Which of 11 crystals that contain boron has a density of 3.170 g/cm³ within 0.200 g/cm³? Candidates are calculated one after the other with PBEsol in GPAW. The following table lists the candidates with their mean atomic masses, which are known beforehand.

```
candidate                mean atomic mass (u)
BSb (R-3m)                               66.3
InBSbAs (Pmm2)                           80.6
RbBSe3 (P2_1/c)                          66.6
LuNi2GeB2 (I4/mmm)                       64.4
HgSiB2C (Pmn2_1)                         52.5
YBO3 (cubic perovskite)                  29.5
ScGa3B3 (R3m)                            40.9
YB6 (Pm-3m)                              22.0
B2AsPO8 (I-4)                            21.3
NaPt3B (P6/mmm)                         123.8
BAs (wurtzite)                           42.9
```

Earlier results show that densities of crystals that contain boron mostly rise with their mean atomic masses. The choice of candidates follows this. For ScGa3B3, the first candidate, the calculated density is 4.069 g/cm³. Too high. Moving to a lower mean atomic mass, the next run is YBO3 (mean atomic mass 29.5 u), with a result of 6.029 g/cm³. The result for YBO3 does not follow the trend in mean atomic mass. The search is continued with this in mind. Since the value is above the target, B2AsPO8 is chosen next for its lower mean atomic mass of 21.3 u. It yields 3.186 g/cm³. The crystal therefore matches the target, and no further candidates are needed.